At what pressure does the lattice parameter c of Hf (hcp) reach 4.9638 Å, to within 0.0040 Å? This is answered with a series of MS2 calculations in GPAW 26.7.0. Calculations can be carried out only at 0, 1.5, 3, 4.5 and 6 GPa, so any answer is restricted to these settings.

At 6 GPa, the initial run yields 4.9227 Å. At this point the result is too low. It is known that pressure usually shortens the lattice parameters, so the search moves to 4.5 GPa, obtaining 4.9384 Å.

A linear estimate from the last two results puts the target at roughly 2.1 GPa, so the next run is at 1.5 GPa. It gives 4.9724 Å. The target lies between the results at 1.5 GPa and 4.5 GPa, so the next run is at 3 GPa, between the two. It gives 4.9549 Å. No setting meets the tolerance. The target of 4.9638 Å lies between the results for the neighbouring settings 1.5 GPa and 3 GPa, but neither is close enough. The nearer is 1.5 GPa, at 4.9724 Å. A straight line between the two results reaches the target at about 2.2 GPa.

For reference, the runs are tabulated below in the sequence in which they were made.

```
pressure (GPa)   c (Å)
6               4.9227
4.5             4.9384
1.5             4.9724
3               4.9549
```